Which of 12 point defects in crystals that contain cadmium has a maximum gap near the Fermi level of 0.938 eV, within 0.020 eV? The maximum gap near the Fermi level is calculated for one candidate at a time, with r2SCAN in VASP 6.6.1.

The change in volume per atom of every candidate is known from earlier calculations. It is listed in the following table.

\begin{tabular}{lrrr}
\hline
candidate & crystal structure & defect & change in volume (\%) \\
\hline
MgZn3Cd4O8 & Pm & 12.5\% Ga & -1.7 \\
CdTe & zinc blende & Ge-doped, cell of 32 atoms & 0.6 \\
Zn4Cd4Te5Se3 & Pm & 25\% Ga & -0.4 \\
Cd4Te3Se & Pmm2 & Cl-doped, cell of 32 atoms & 1.5 \\
Mg2ZnCdTe4 & Cm & 25\% In & 2.4 \\
MgCd4Te4Se & Cm & 25\% Sb & -0.5 \\
CdSe & zinc blende & Cl-doped, cell of 32 atoms & 1.3 \\
Cd4Hg2SeS5 & P3m1 & Al-doped, cell of 36 atoms & -0.5 \\
ZnCdO2 & R3m & 25\% Sn & 0.7 \\
Cd2HgTe3 & P3m1 & P-doped, cell of 24 atoms & -3.0 \\
Cd2TeSe & R3m & Hg-doped, cell of 28 atoms & 0.1 \\
Mg2Zn2CdO5 & Cm & 16.7\% Y & 3.7 \\
\hline
\end{tabular}

Earlier results for point defects in crystals that contain cadmium suggest a rule. A larger change in volume per atom mostly comes with a larger maximum gap near the Fermi level. Candidates were chosen with this in mind.

The first candidate is Mg2Zn2CdO5 with 16.7% Y. Its maximum gap near the Fermi level is 1.577 eV.

This is too high. A crystal with a smaller change in volume per atom is next. This is Hg-doped Cd2TeSe, with a change in volume per atom of 0.1 %. It gives 0.551 eV.

A straight line through the two latest results points to a change in volume per atom near 1.5 %. Cl-doped Cd4Te3Se has a change in volume per atom of 1.5 %, the closest among those left. The result is 0.903 eV.

This is too low. A crystal with a larger change in volume per atom is next. This is Mg2ZnCdTe4 with 25% In, with a change in volume per atom of 2.4 %. It gives 0.943 eV.

This is the crystal that was looked for. No further crystals were checked.